## Which biaxial strain in the (0001) plane gives WMoSe2S2 (P-6m2) the wanted band gap

To find the biaxial strain in the (0001) plane at which the band gap of WMoSe2S2 (P-6m2) is 0.755 eV, within 0.002 eV, I ran a series of calculations with LDA in Elk. The crystal structures themselves had been relaxed beforehand with PBE+D3(BJ). Runs are possible only at -1, -0.5, 0, +0.5 and +1 %, so that is the set of settings to choose from.

The first setting was −1 %, with a result of 0.778 eV. Since the starting run sat at the extreme end of the range and its result was already too high, the search could only move the other way. I tried 0 % next and got 0.758 eV. Since the last step helped but did not go far enough, I pushed on to +0.5 %, where the result was 0.754 eV. Since this lies within the tolerance, the search was complete after three runs. Interpolating between the runs, exactly 0.755 eV would be reached at about +0.375 %.